Finding the pressure that gives InTe (rock salt) a target maximum zone-centre phonon frequency without LO shift

To find the pressure that brings the maximum zone-centre phonon frequency without LO shift of InTe (rock salt) to 94.3 cm⁻¹ (within 0.5 cm⁻¹), I ran a series of PBEsol calculations in GPAW. My runs are limited to 0, 0.5, 1 and 2 GPa, with nothing in between.

At 1 GPa the first calculation gives 95.8 cm⁻¹.

That is too high, and one run doesn't tell me which way to go, so I made a second run at 0 GPa. It gives 90.2 cm⁻¹.

The straight line through the last two results hits the target around 0.73 GPa. The closest setting is 0.5 GPa, and that gives 93.1 cm⁻¹.

Between the neighbouring settings 0.5 GPa and 1 GPa, the result crosses 94.3 cm⁻¹, yet both miss the tolerance. The best I have is 0.5 GPa, at 93.1 cm⁻¹. If you draw a straight line between the two, it reaches 94.3 cm⁻¹ at about 0.72 GPa.

The table below lists all of these runs in the order I ran them.

```
pressure (GPa)  max. phonon at Γ, no LO shift (cm⁻¹)
1                                               95.8
0                                               90.2
0.5                                             93.1
```